We look for a crystal with a mean nearest-neighbour distance of 2.429 Å, allowing 0.020 Å. There are 13 candidates, all crystals that contain cobalt. The calculations use PBEsol in VASP 6.6.1, one candidate at a time.

The candidates and their known mean atomic mass are listed here.

| candidate | structure | mean atomic mass (u) |
|---|---|---|
| Mg2Co3O5 | I-4m2 | 30.54 |
| Co2NiRuSi8 | C2/m | 41.86 |
| NbCo4W | F-43m | 85.41 |
| Co2NiS4 | spinel | 43.54 |
| Al2Co2Ag | R-3m | 55.94 |
| MnFeCoPd | P4mm | 69.03 |
| La4Co3O10 | I4/mmm | 52.50 |
| Fe3Co2Ni6Pt | Pm | 69.39 |
| Co3Pd2 | P-3m1 | 77.93 |
| Al2CoPt | P2_1 | 76.99 |
| Co2Cu2PtIr | P3m1 | 105.38 |
| ScAl8Co4 | I4/mmm | 38.20 |
| In3Co3Ni2Pd4 | P3m1 | 88.69 |

We choose by mean atomic mass. For crystals that contain cobalt, a higher mean atomic mass has mostly gone with a larger mean nearest-neighbour distance.

La4Co3O10 is calculated first. Its mean nearest-neighbour distance is 2.060 Å.

That is too low. So a crystal with a higher mean atomic mass is next: In3Co3Ni2Pd4, with 88.69 u. It gives 2.563 Å.

Draw a straight line through the last two results. It meets the target at a mean atomic mass of about 79.05 u. So we try Co3Pd2, whose mean atomic mass is 77.93 u. It gives 2.483 Å.

A linear estimate from the last two results gives a mean atomic mass of about 70.67 u. The closest remaining candidate is Fe3Co2Ni6Pt (69.39 u). Its result is 2.442 Å.

This crystal fits. The search stops here.